Using PBEsol in VASP 6.6.1, we look for the pressure that brings the density of Au4NF (P-43m) to 12.884 g/cm³, allowing a tolerance of 0.060 g/cm³. It should be kept in mind that the calculations were restricted to 0, 2.5, 5 and 10 GPa.

A first calculation at 10 GPa gives a value of 13.649 g/cm³.

The current value is too high, and the physics offers a clear guide here: pressure raises the density. Following this, the search turns to 2.5 GPa, where the value is 12.843 g/cm³.

With the result now inside the tolerance, the search ends. It required two runs in all.

To reach exactly 12.884 g/cm³, an interpolation between the runs suggests a setting of about 2.88 GPa.